I search for the strain along [100] under uniaxial stress that brings the volume per atom of CePt (Cmcm) to 22.61 Å³ ± 0.01 Å³, calculating with PBEsol in VASP 6.6.1. I can run calculations only at the following settings: 0, +1.2, +2.4 and +3.6 %.

My first run is at 0 %. It gives 22.44 Å³.
Result so far: too low. It is known that stretching a crystal usually gives it more volume, which points to +2.4 %. That run gives 22.58 Å³.
The value moved the right way but stopped short, so I try +3.6 %, further along. It gives 22.63 Å³.
I stop here without a hit. The target, 22.61 Å³, falls between the results for the adjacent settings +2.4 % and +3.6 %, and neither result is close enough. I record +3.6 % as the closest, with 22.63 Å³, and a linear estimate of about +3.1 % for the point where 22.61 Å³ would be reached.

For reference, I give the full list of runs in the order in which they were carried out.

<table>
<tr><th>strain (%)</th><th>volume per atom (Å³)</th></tr>
<tr><td>0</td><td>22.44</td></tr>
<tr><td>2.4</td><td>22.58</td></tr>
<tr><td>3.6</td><td>22.63</td></tr>
</table>